### Which of the crystals of space group R3m has the formation energy we want

Out of 11 crystals of space group R3m, we look for one with a formation energy of -0.08 eV/atom, within 0.02 eV/atom, and compute the formation energy one candidate at a time with PBEsol in Quantum ESPRESSO.

The table gives the mean atomic mass of each candidate, which we know from the start:

\begin{tabular}{lr}
\hline
candidate & mean atomic mass (u) \\
\hline
Ba2AuN & 121 \\
AlGa2In2As5 & 77 \\
Cd5TeSe2S2 & 91 \\
MgCd3SeS3 & 67 \\
InAg2AuPd & 127 \\
Cd5SeS4 & 77 \\
Ga3In4Sb6As & 105 \\
Zn5Hg2Te6S & 109 \\
Hg6Pb2Te6SeS & 156 \\
TiTaSiC & 67 \\
GeSn3Se4 & 93 \\
\hline
\end{tabular}

Earlier results for crystals of space group R3m show that those with a higher mean atomic mass mostly have a higher formation energy. We use that to pick which candidate to try. We begin with TiTaSiC and get -0.65 eV/atom. Since we're below the target, we try InAg2AuPd, with its higher mean atomic mass of 127 u. It gives -0.08 eV/atom. This crystal fits -0.08 eV/atom, and the search ends here after two runs.